The search concerned 9 boron interstitials. A defect formation energy of 3.894 eV, with a tolerance of 0.080 eV, was to be found, and the candidates were calculated one at a time at the PBE level with VASP. The table below gives the maximum shift of a host atom of each candidate, as obtained in earlier calculations.

```
candidate  crystal structure                                                                      defect  max. shift of a host atom (Å)
TaNbN2                 P-3m1  B interstitial, +1.2% biaxial strain in the (0001) plane, cell of 33 atoms                           1.53
ZrN                NiAs type                                            B interstitial, cell of 37 atoms                           1.55
InN                rock salt                                            B interstitial, cell of 33 atoms                           0.73
Ni                    I4/mmm   B interstitial, +1.5% biaxial strain in the (001) plane, cell of 28 atoms                           0.14
CaPt2            cubic Laves                                            B interstitial, cell of 25 atoms                           0.49
Sb                      R-3m                                            B interstitial, cell of 33 atoms                           0.72
HfC                rock salt                                            B interstitial, cell of 33 atoms                           0.24
FeSi2                 P4/mmm                                            B interstitial, cell of 25 atoms                           0.19
CsBaSb4                   Pm                                            B interstitial, cell of 37 atoms                           0.96
```

Among boron interstitials, a larger maximum shift of a host atom has mostly been found together with a higher defect formation energy in earlier results. The choice of the next candidate is guided by this.

The search was started with the B interstitial in CsBaSb4. Its defect formation energy was found to be 2.111 eV.

Since the last result was too low, a candidate with a larger maximum shift of a host atom was taken. For the B interstitial in ZrN (1.55 Å), 3.867 eV was obtained.

This crystal meets the tolerance and is recorded as the result of the search, which required two runs.